Finding a crystal with a specified minimum direct gap among crystals that contain zinc

We screen 14 crystals that contain zinc for a minimum direct gap of 3.0 eV, with a tolerance of 0.1 eV. Each calculation uses r2SCAN in VASP and treats a single candidate. The following table gives the known mean atomic mass for all candidates.

```
candidate,structure,mean atomic mass (u)
ZrZnAl2N4,Pm,33
NaZnCO3F,P-6m2,24
LiZnP,half-Heusler,34
Zn2SnO4,Imma,45
Zn4Te2SeS,Cm,78
Cu2ZnSnS4,I-4,55
Zn6TeS5,P31m,57
La2TiZnO6,R-3,49
ZnSiN2,R-3m,30
ZnHgS2,R3m,83
Zn2TeS,P-4m2,73
Sr4MgZnN4,Cmmm,50
ZnGa2In2CdO8,Pm,48
ZnCd3Se2S2,Cm,78
```

In earlier results for crystals that contain zinc, a higher mean atomic mass usually accompanies a smaller minimum direct gap. Candidates are chosen with this in mind. We compute ZnSiN2 first and obtain 3.4 eV. The result is too high. We therefore pick a crystal with a higher mean atomic mass: LiZnP, at 34 u. It gives 2.2 eV. Fitting a straight line to the last two results gives a mean atomic mass of about 31 u. Of the candidates left, ZrZnAl2N4 lies closest with 33 u. The calculation returns 3.0 eV. This crystal is therefore the one sought, and the search ends.